Search over strain along [001] under uniaxial stress for a target minimum direct gap of GaAlN2 (P4/mmm)

Calculations with PBEsol in VASP were used to find the strain along [001] under uniaxial stress giving GaAlN2 (P4/mmm) a minimum direct gap of 2.139 eV, within 0.010 eV. The set of settings was fixed in advance at -3, -2, -1 and 0 %, so runs could be made at these values only.

A first run at 0 % gave 2.212 eV. After the first run at an extreme setting gave a value that was too high, the search was limited to settings on one side. The result for -2 % was 2.077 eV.

The last two runs, joined by a straight line, met the target near -1.1 %. The next run used -1 %, as near as was available, and gave 2.146 eV. With this the target was reached within the tolerance. The search took three runs in total.

All runs described above are listed below in the order in which they were made.

\begin{tabular}{lr}
\hline
strain (\%) & minimum direct gap (eV) \\
\hline
0 & 2.212 \\
-2 & 2.077 \\
-1 & 2.146 \\
\hline
\end{tabular}